I looked for a crystal among 12 crystals of space group R3m whose minimum optical phonon frequency is 23.5 cm⁻¹, allowing 2.0 cm⁻¹ either way, using PET-OMat-S+D3(BJ) in UPET 0.3.1 on one candidate at a time. The candidates and their mean atomic masses, which are already known:

| candidate | mean atomic mass (u) |
|---|---|
| ScAsTeSe2 | 81 |
| Cd4HgS5 | 81 |
| Ga3In2P5 | 59 |
| AlIn4Sb3As2 | 100 |
| Ga4In3P7 | 60 |
| Al2SbAs | 63 |
| InBSbP | 70 |
| Cd2AsBr | 95 |
| GaAlAs2 | 62 |
| MgZn4Se4S | 63 |
| Mg2PBr | 40 |
| Bi2Sb2Se3S3 | 99 |

Earlier results for crystals of space group R3m show that those with a higher mean atomic mass mostly have a lower minimum optical phonon frequency. I use this to guide the choice.

1. The first candidate is ScAsTeSe2, and its minimum optical phonon frequency comes out as 53.9 cm⁻¹.
2. To bring the value down I go to a higher mean atomic mass: AlIn4Sb3As2 at 100 u gives 22.7 cm⁻¹.

I stopped here, since this crystal fits the target of 23.5 cm⁻¹.